For TiMoTe2Se2 (P-6m2), the density of states near the Fermi level depends on the biaxial strain in the (0001) plane. This search finds the biaxial strain in the (0001) plane that gives a density of states near the Fermi level of 0.43 states/eV per atom, within 0.01 states/eV per atom. The calculations are done with LDA in GPAW. Structure relaxation was done in a separate step with PBE+D3(BJ). The available settings are limited to -1.6, -0.8, 0, +0.8 and +1.6 %.

A first calculation is made at 0 %. It returns 0.52 states/eV per atom. The target is lower than this result. A second point is needed to find the direction. At -1.6 %, the value is 0.63 states/eV per atom. A straight line through the last two runs reaches the target at about +1.31 %. The nearest available setting is +1.6 %. The run at +1.6 % gives 0.43 states/eV per atom. The target of 0.43 states/eV per atom is reached within the tolerance. The search stops after three runs.